This report follows a search among 9 crystals that contain germanium. The target is an effective hole mass of 2.45 mₑ within 0.08 mₑ, and we calculate each candidate with AM05 in VASP 6.6.1. Earlier calculations provide the minimum direct gap of each candidate, listed below.

| candidate | structure | minimum direct gap (eV) |
|---|---|---|
| Si3GeO8 | C2 | 4.7 |
| Ge3SnTe4 | Cm | 0.3 |
| HfPdGe | half-Heusler | 1.5 |
| TiSiGe2O8 | Cmmm | 1.7 |
| Si5Ge6Sn | C2 | 0.5 |
| Si2GeSnO8 | Imm2 | 2.5 |
| GeC3O8 | C2 | 3.9 |
| TiPdGe | half-Heusler | 1.5 |
| Ge3TeSeS | P3m1 | 0.4 |

The search relies on earlier results for crystals that contain germanium, in which a larger minimum direct gap mostly comes with a larger effective hole mass.

We start with TiSiGe2O8, which gives 1.55 mₑ. Too low. We therefore turn to GeC3O8, whose minimum direct gap is larger at 3.9 eV, and obtain 2.15 mₑ. The result is too low, so we move to a crystal with a larger minimum direct gap: Si3GeO8, with 4.7 eV. It gives 2.46 mₑ. This is the crystal in question, and the search ends after three runs.